In this search, the setting that changes is the biaxial strain in the (001) plane, and the goal is a volume per atom of 16.19 Å³ for LiAl (Fd-3m), within 0.03 Å³. All runs use PET-OMat-S in UPET 0.3.1. It helps to keep in mind that the calculations cover just -2, -1, 0, +1 and +2 %, and nothing beyond these settings.

We begin at 0 %, which gives 15.92 Å³. The value so far is too low. Since stretching a crystal usually gives it more volume, the next setting to try is +2 %, on the side this points to. It gives 16.21 Å³. This is close enough to the target of 16.19 Å³, so the search stops after two runs. An interpolation between the runs suggests that the value would be exactly 16.19 Å³ at about +1.86 %.